## Finding the biaxial strain in the (001) plane that gives BP (zinc blende) a desired isotopically pure lattice thermal conductivity at 300 K

For BP (zinc blende), we searched for the biaxial strain in the (001) plane that brings the isotopically pure lattice thermal conductivity at 300 K to 626 W/(m K), allowing a deviation of 10 W/(m K), using PBEsol as implemented in VASP 6.6.1. Runs are available at -2.4, -1.2, 0, +1.2 and +2.4 % and at no other settings.

Beginning at 0 %, we find 572 W/(m K). The result is below the target, but from one run the direction to take is unclear. A run at −2.4 % gives 695 W/(m K).

Following a straight line through the two most recent runs, we expect the target around −1.1 %. At −1.2 %, the nearest available setting, we obtain 631 W/(m K). The result falls within the tolerance, so this setting is the one we keep.